This section determines the strain along [0001] under uniaxial stress that brings the minimum direct gap of GaBSbP (P3m1) to 0.68 eV within 0.02 eV. The calculations use AM05 in SIESTA 5.4.2. The setting must come from the list -4.5, -3, -1.5 and 0 %, as these are the only values at which a run is possible.

We start the search at 0 %, which gives 0.95 eV. With the first run at the outermost setting and its value too high, all remaining settings lie on a single side. The calculation therefore continues with −3 %, which yields 0.69 eV. This lies within the tolerance, and the search ends after two runs.